**A wanted reflectance at 589 nm among crystals of four elements**

Question: which of 9 crystals of four elements reaches a reflectance at 589 nm of 10.10 %, within 0.60 %? Candidates are taken one by one and calculated with SCAN in VASP 6.6.1.

Earlier calculations give the following values of minimum direct gap for the candidates.

| candidate | structure | minimum direct gap (eV) |
|---|---|---|
| LaTaSn2O6 | Fm-3m | 1.5 |
| BaHfAs2O8 | P-3m1 | 4.6 |
| BaHfN2O8 | P-3m1 | 3.7 |
| BaHfSb2O8 | P-3m1 | 3.1 |
| BaHfP2O8 | P-3m1 | 5.2 |
| SrCaSn2O6 | P4/mmm | 2.4 |
| BaTa2Bi2O9 | I4/mmm | 2.8 |
| ScTaSn2O6 | Fm-3m | 2.2 |
| Ta2PbBi2O9 | I4/mmm | 3.0 |

The choice is guided by a trend seen earlier for crystals of four elements. Those with a larger minimum direct gap mostly show a lower reflectance at 589 nm.

For Ta2PbBi2O9, the first candidate, the result is 19.93 %. That is above the target, so the next candidate has a larger minimum direct gap: BaHfAs2O8, at 4.6 eV. It gives 8.28 %. The value falls short, so the next choice is BaHfN2O8, with a smaller minimum direct gap of 3.7 eV. It comes out at 8.80 %. Too low, so a smaller minimum direct gap is wanted next. BaHfSb2O8, with 3.1 eV, gives 9.81 %. Since this lies within the tolerance, the search ends with this crystal.